This search asks which of 13 crystals that contain nitrogen has a band gap of 5.685 eV, within 0.200 eV. We calculate the band gap with rSCAN in GPAW, one candidate at a time. The calculations start from structures already relaxed with rev-vdW-DF2. Below, we list the mean atomic mass that is already known for each candidate.

| candidate | mean atomic mass (u) |
|---|---|
| BN (wurtzite) | 12 |
| AlB2N3 (P3m1) | 15 |
| BN (P-6m2) | 12 |
| GaB3PN3 (P-6m2) | 22 |
| InBPN (P-6m2) | 43 |
| AlB3PN3 (P-6m2) | 17 |
| BN (NiAs type) | 12 |
| BSbN2 (P-6m2) | 40 |
| GaBPN (P-6m2) | 31 |
| BN (Fmm2) | 12 |
| Al2PN (P-6m2) | 25 |
| GaInBN3 (Cmcm) | 40 |
| AlBPN (P-6m2) | 21 |

In earlier results, crystals that contain nitrogen whose mean atomic mass is higher mostly show a band gap that is smaller. The choice of candidates relies on this.

The first candidate is AlB2N3, with a band gap of 0.000 eV.

To raise the value, the next candidate is BN (wurtzite), with a lower mean atomic mass of 12 u. It gives 5.755 eV.

This crystal reaches the target of 5.685 eV within the tolerance, and the search stops.